Picking a crystal with a set band gap from films that contain gallium

Among 10 films that contain gallium, we look for one with a band gap of 2.448 eV, within 0.040 eV, calculating each candidate separately with PBE in the unnamed code.

Below, the mean nearest-neighbour distance of each candidate is given as found in earlier calculations.

\begin{tabular}{lrrr}
\hline
candidate & crystal structure & film & mean nearest-neighbour distance (Å) \\
\hline
Al3Ga2(010) & C2/m & 7.4 Å & 2.80 \\
Li4GaNi5(110) & P4/m & 17.5 Å & 2.45 \\
Ga4SbAsP2(11-20) & R3m & 8.1 Å & 2.42 \\
LaGa2Ni(100) & Cmmm & 4.3 Å & 2.53 \\
Ga5As4P(11-20) & R3m & 6.0 Å & 2.44 \\
Ga2SbP(11-20) & R3m & 6.2 Å & 2.45 \\
Ca4LiGaAs4(010) & Cm & 8.5 Å & 2.64 \\
GaInSe3(11-20) & R3c & 10.2 Å & 2.46 \\
AgGaS2(110) & I-42d & 4.1 Å & 2.29 \\
Ga2InAs2P(11-20) & P3m1 & 10.3 Å & 2.47 \\
\hline
\end{tabular}

The choice here is guided by earlier results for films that contain gallium: a larger mean nearest-neighbour distance mostly comes with a smaller band gap.

1. The search begins with Ga2InAs2P(11-20). Its band gap is 0.942 eV.
2. The value falls short of the target, so the next choice is AgGaS2(110), whose mean nearest-neighbour distance is smaller at 2.29 Å. Its result is 2.428 eV.

This crystal is the one that was looked for, and the search ends here.